## Maximum zone-centre phonon frequency without LO shift of Cu2HgGeS4 (I-42m) as a function of biaxial strain in the (001) plane

Calculations with r2SCAN in the unnamed plane-wave code were used to determine the biaxial strain in the (001) plane at which the maximum zone-centre phonon frequency without LO shift of Cu2HgGeS4 (I-42m) reaches 362 cm⁻¹, within 1 cm⁻¹. No settings other than 0, +0.75, +1.5 and +2.25 % were considered in the calculations.

The search is started at +1.5 %, where 366 cm⁻¹ is obtained.

This is too high, and the direction cannot be told from one run, so a second run is made at +2.25 %, giving 362 cm⁻¹.

The deviation from the target is within the tolerance. The search was therefore closed.